Which of 13 films with (11-20) faces that contain oxygen has an electron affinity of 2.958 eV, to within 0.100 eV? The electron affinity is calculated for one candidate after another with LDA in CP2K. As input, the calculations used structures previously relaxed with PBE. From earlier calculations, band gap is already known for each candidate:

| candidate | crystal structure | film | band gap (eV) |
|---|---|---|---|
| ScInCdO4(11-20) | R3m | 3.5 Å | 1.73 |
| ScZnInO4(11-20) | R3m | 3.4 Å | 2.16 |
| ScGaO3(11-20) | R-3 | 7.8 Å | 2.91 |
| Y2SeO2(11-20) | P-3m1 | 7.7 Å | 1.93 |
| MgZnCdO3(11-20) | P3m1 | 7.9 Å | 0.82 |
| YAlO3(11-20) | R-3c | 8.0 Å | 3.74 |
| ScAlO3(11-20) | R3c | 5.1 Å | 3.73 |
| Zn3CdO4(11-20) | P3m1 | 8.4 Å | 0.89 |
| Cs6IClO2(11-20) | P-6m2 | 8.1 Å | 1.15 |
| MgZnO2(11-20) | R3m | 8.2 Å | 1.74 |
| Y2O3(11-20) | P-3m1 | 5.5 Å | 2.16 |
| AlInO3(11-20) | R3c | 10.4 Å | 1.60 |
| AlInCu2O4(11-20) | P-3m1 | 7.8 Å | 0.21 |

For films with (11-20) faces that contain oxygen, earlier results indicate that electron affinity mostly falls where band gap is larger. The search uses this to pick candidates.

For the first candidate, ScGaO3(11-20), the electron affinity comes out at 4.029 eV. Too high. Next is YAlO3(11-20), whose band gap of 3.74 eV is larger, with a result of 3.008 eV. Here the result is within the tolerance around the target 2.958 eV, so this is the crystal sought.